Runs with PET-OMat-S in UPET determine the biaxial strain in the (001) plane at which Sc5In2N7 (C2/m) has a mean nearest-neighbour distance of 2.2360 Å, within 0.0020 Å. Runs are possible at -2.25, -1.5, -0.75 and 0 % only.

The initial setting is 0 %, and the result is 2.2568 Å. The current value is too high. It is known that stretching a crystal usually moves its atoms apart. This points the search to −0.75 %, and the run there gives 2.2468 Å. A straight line through the two latest results meets the target near −1.56 %. The closest available setting is −1.5 %, which gives 2.2356 Å. This result is close enough to 2.2360 Å, and the search ends after three runs.

The runs above are summarized in the next table, in the order in which they took place.

\begin{tabular}{lr}
\hline
strain (\%) & mean nearest-neighbour distance (Å) \\
\hline
0 & 2.2568 \\
-0.75 & 2.2468 \\
-1.5 & 2.2356 \\
\hline
\end{tabular}